Crystals of space group P-3m1: selection by maximum zone-centre phonon frequency without LO shift

Which of 11 crystals of space group P-3m1 has a maximum zone-centre phonon frequency without LO shift of 209.2 cm⁻¹, within 20.0 cm⁻¹? The maximum zone-centre phonon frequency without LO shift is calculated with PET-OMat-S in UPET 0.3.1, one candidate at a time. Earlier calculations give the bulk modulus of each candidate, listed below.

```
candidate    bulk modulus (GPa)
HfNbAlC                     144
Ti3Ta3Al2C4                 177
ZrWN2                       290
CoIr2Si6                    172
NaLi2LaP2                    50
Zr2VN3                      236
NiIr                        257
In2CuAu                      68
PdPtTe2                      97
NiPtSn2                     116
Cd2SnS3                      63
```

Previous calculations on crystals of space group P-3m1 show a tendency for the maximum zone-centre phonon frequency without LO shift to be higher when the bulk modulus is higher, and this informs the selection. Starting with NiIr, the result is 262.2 cm⁻¹. The value lies above the target. The next candidate has a lower bulk modulus: Zr2VN3, at 236 GPa, which gives 516.4 cm⁻¹. Against the rule of thumb, Zr2VN3 lies further from the target. Other factors besides the bulk modulus evidently play a part, and the search goes on. As the value is above the target, NiPtSn2 is tried next, having a lower bulk modulus (116 GPa). It yields 225.9 cm⁻¹. This matches the target of 209.2 cm⁻¹ within the tolerance, so the search is complete.